# Finding a target shear modulus among crystals that contain tungsten

Target: a shear modulus of 99.1 GPa, within 3.0 GPa. Candidates: 10 crystals that contain tungsten. Method: PET-OMat-S in UPET, one calculation at a time. The table lists the formation energy of each candidate. The values come from earlier calculations.

```
candidate         formation energy (eV/atom)
NbW (CsCl type)                      -0.0131
NbCo4W (P-6m2)                       -0.0605
Co4Ir2WMo (Amm2)                     -0.1692
W3Si5Ge (Cm)                         -0.2490
WMoSb2 (P-6m2)                        0.5005
Al5PtW2 (P4/mmm)                     -0.1668
TaW3 (Ama2)                           0.0624
TiAlW4 (Cmmm)                        -0.0174
FeWB8 (C2/m)                         -0.0881
TaNb4W8Mo (Amm2)                     -0.0547
```

In crystals that contain tungsten, the shear modulus is mostly lower where the formation energy is higher. Earlier results show this, and we use it to choose. The search begins with Co4Ir2WMo, whose shear modulus is 140.9 GPa. Too high. Next comes a crystal with a higher formation energy, TaW3 (0.0624 eV/atom). Result: 101.7 GPa. That is close enough to 99.1 GPa. This crystal is the answer.